## Finding the strain along [0001] under uniaxial stress that gives InSe (R3m) a wanted volume per atom

We want the volume per atom of InSe (R3m) to be 29.63 Å³, within 0.04 Å³, and vary the strain along [0001] under uniaxial stress to get there. The calculations use SevenNet-0+D3(BJ) in SevenNet 0.13.0. Possible runs are restricted to the settings -3, -2, -1 and 0 %.

The first run, at 0 %, gives 29.76 Å³. Current value: too high. Because stretching a crystal usually gives it more volume, the search moves toward -2 %. Result: 29.37 Å³. The linear estimate from the last two runs is about -0.7 %. The nearest setting that can be used is -1 %. It gives 29.55 Å³. Settings -1 % and 0 % are neighbours, and their results bracket 29.63 Å³. Neither is close enough. The nearest result comes from -1 % (29.55 Å³). Linear interpolation puts the target near -0.6 %.